This search covers 14 crystals that contain tellurium and targets a minimum direct gap of 2.786 eV within 0.100 eV. The minimum direct gap is calculated for each candidate in turn, with LAK in VASP.

For all candidates, the mean atomic mass is known in advance:

| candidate | mean atomic mass (u) |
|---|---|
| Ba2MgTeO6 (Fm-3m) | 52.3 |
| BeTe (zinc blende) | 68.3 |
| Zn5TeSeS3 (Imm2) | 63.0 |
| Pb2TeS (P4/mmm) | 143.5 |
| CaMgTe4 (P2_1/c) | 95.8 |
| IrSbTe (P2_13) | 147.2 |
| Sr2TeS (R-3m) | 83.7 |
| La2TeO6 (R-3) | 55.7 |
| Pb2TeO5 (C2/m) | 77.7 |
| Pb2TeSe (P3m1) | 155.2 |
| Mg5Te3Se2 (I-4m2) | 66.2 |
| BeTeO4 (I-4) | 33.4 |
| MgGe2TeO6 (Fm-3m) | 39.3 |
| CdPb5Te6 (C2/m) | 159.5 |

In earlier results for crystals that contain tellurium, candidates with a higher mean atomic mass were mostly those with a smaller minimum direct gap. This informs which one we try next.

Pb2TeSe comes first, and its minimum direct gap is 1.702 eV. The value is too low, and Pb2TeS, having a lower mean atomic mass of 143.5 u, is therefore examined. It gives 0.737 eV. For Pb2TeS, the value went the wrong way despite its mean atomic mass, which shows that other factors matter too. The search goes on. Since the value falls short, we try BeTe, whose mean atomic mass is lower at 68.3 u. It gives 4.075 eV. A straight line through the last two results puts the target at a mean atomic mass of about 97.3 u. The closest remaining candidate is CaMgTe4 (95.8 u), which gives 2.016 eV. A linear estimate from the last two points suggests a mean atomic mass near 85.5 u. Of those left, Sr2TeS, at 83.7 u, comes closest and yields 2.800 eV. This crystal fits the search, and no further candidates need to be checked.